At which pressure does the mean nearest-neighbour distance of Ba3WS6 (Fm-3m) reach 2.680 Å, within 0.003 Å? Calculations with PBE in ABINIT should answer this. The choice is limited to 0, 1.5, 3, 4.5 and 6 GPa. Settings in between can't be run.

At 4.5 GPa, the result is 2.646 Å. The value so far is too low. Since pressure usually brings the atoms closer together, the next setting to try is 3 GPa. It gives 2.662 Å. Drawing a straight line through the last two results gives roughly 1.3 GPa. The nearest setting we can use is 1.5 GPa, and it gives 2.679 Å. Good enough. The search is finished.